Task: find the pressure at which Pt (Pm-3m) has a volume per atom of 16.92 Å³ (tolerance 0.04 Å³). Method: PBEsol, in the unnamed plane-wave code. Given: calculations can be carried out at -2, -1, 0, 0.3, 3, 5 and 10 GPa and at no intermediate or further setting.

Starting at 0.3 GPa: 17.29 Å³.

The value is too high. Given that pressure lowers the volume per atom, the appropriate next setting is 3 GPa. The run with 3 GPa gives 17.09 Å³.

A straight line through the last two runs reaches the target at about 5.29 GPa. The nearest available setting is 5 GPa, which gives 16.94 Å³.

This is within the tolerance, and the search ends.

The runs, in order of execution:

| pressure (GPa) | volume per atom (Å³) |
|---|---|
| 0.3 | 17.29 |
| 3 | 17.09 |
| 5 | 16.94 |